For CaSnO3 (R-3), we need the pressure at which its band gap comes to 3.17 eV within 0.02 eV. We find it with PBEsol runs in GPAW 26.7.0. Runs can only be done at 0, 3, 6, 9 and 12 GPa.

At 0 GPa, the first result is 3.06 eV. Since the opening run used a limiting setting and its value was too low, only one side is left to try. Running 6 GPa next gives 3.29 eV.

Drawing a straight line through the last two points puts the target near 2.9 GPa. We run the closest available setting, 3 GPa, and get 3.18 eV. That is close enough to the target of 3.17 eV, and the search stops here.

All runs, in the sequence in which they were carried out, are collected here.

| pressure (GPa) | band gap (eV) |
|---|---|
| 0 | 3.06 |
| 6 | 3.29 |
| 3 | 3.18 |